The question was at which shear strain between [110] and [001] the mean nearest-neighbour distance of Fe2Co2Ni7Cu (P-4m2) would be 2.426 Å, with a tolerance of 0.001 Å. It was answered by runs with PBEsol in VASP 6.6.1. Calculations could be carried out only at 0, +1.12, +2.25 and +3.38 %.

The search began at +3.38 %, where the calculation gave 2.408 Å. At the outermost setting, the first run had returned a value below the target. The search continued on the one remaining side with +2.25 %, which gave 2.417 Å. The straight line through the two most recent results crossed the target near +1.1 %. At +1.12 %, the nearest available setting, the result was 2.426 Å. The result lay within the tolerance around the target of 2.426 Å, so no further run was made.